Among 8 crystals that contain scandium, we look for a band gap of 0.733 eV. A deviation of up to 0.100 eV is accepted. Candidates are calculated one by one with WC, using SIESTA 5.4.2. We already know the mean nearest-neighbour distance of every candidate from earlier calculations. Here they are.

```
candidate            mean nearest-neighbour distance (Å)
ScPd (CsCl type)                                    2.83
Sc4In3N7 (R3m)                                      2.27
ScAl2 (cubic Laves)                                 2.82
Sc2AlInN4 (P3m1)                                    2.03
NaLiSc2O4 (C2/m)                                    2.15
Ba2ScTaO6 (Fm-3m)                                   2.19
Sc2AlN3 (C2/m)                                      2.13
YSc2InN4 (P2/m)                                     2.28
```

In crystals that contain scandium, mean nearest-neighbour distance and band gap mostly move in opposite directions: a larger mean nearest-neighbour distance goes with a smaller band gap. Earlier results show this, and we use it here.

First candidate: ScPd. Result: 0.000 eV.

This is too low. So the next crystal should have a smaller mean nearest-neighbour distance. We take ScAl2, with mean nearest-neighbour distance 2.82 Å. It gives 0.000 eV.

Since the result is too low, we choose a crystal with a smaller mean nearest-neighbour distance. This is YSc2InN4, at 2.28 Å. Its result is 0.700 eV.

The result is within the tolerance of the target. We have found the crystal.